Which of the crystals of space group C2/m has the minimum direct gap we want?

The question is which of 13 crystals of space group C2/m has a minimum direct gap of 4.6 eV, to within 0.1 eV. To answer it, we calculate the minimum direct gap candidate by candidate, using PBE in GPAW 26.7.0.

The table below lists the mean atomic mass of each candidate, which we already know.

| candidate | mean atomic mass (u) |
|---|---|
| Mg4SiGeO8 | 23 |
| Y4AsClO4 | 53 |
| Sr2ZrPbO6 | 57 |
| Sr2ZrSnO6 | 48 |
| MgV2O6 | 25 |
| Al4SiO8 | 20 |
| Pb5SeS4 | 124 |
| Ca2TiTeO6 | 35 |
| MgBe2Pb2S5 | 62 |
| Sr2TaInN4 | 66 |
| TlAu3S2 | 143 |
| ZnPb5Se2S4 | 116 |
| Zn2As2O7 | 36 |

For crystals of space group C2/m, a higher mean atomic mass mostly goes with a smaller minimum direct gap, as earlier results show. That helps us decide which candidate to try. For ZnPb5Se2S4, the first one we try, the minimum direct gap is 1.1 eV. We are below the target, which points to a lower mean atomic mass. The next candidate is Al4SiO8, with a mean atomic mass of 20 u, and it gives 4.6 eV. This crystal matches the target of 4.6 eV, so we are done after two runs.